## Adjusting the isotropic strain to reach a set volume per atom in MgS (rock salt)

We sought the isotropic strain at which the volume per atom of MgS (rock salt) reaches 18.93 Å³ to within 0.08 Å³, using r2SCAN calculations in the unnamed code. Runs are available at 0, +0.5, +1, +1.5, +2, +2.5 and +3 % and at no other settings.

An initial calculation at 0 % returned 17.61 Å³. The next setting, +1.5 %, was selected on physical grounds: the value so far was too low, and a stretched lattice has more volume per atom. This run gave 18.41 Å³. From a linear estimate through the last two runs, the target should be reached at roughly +2.47 %. At +2.5 %, the closest accessible setting, the value was 18.96 Å³. The result is within the tolerance, and no further runs were needed. In total the search took three runs.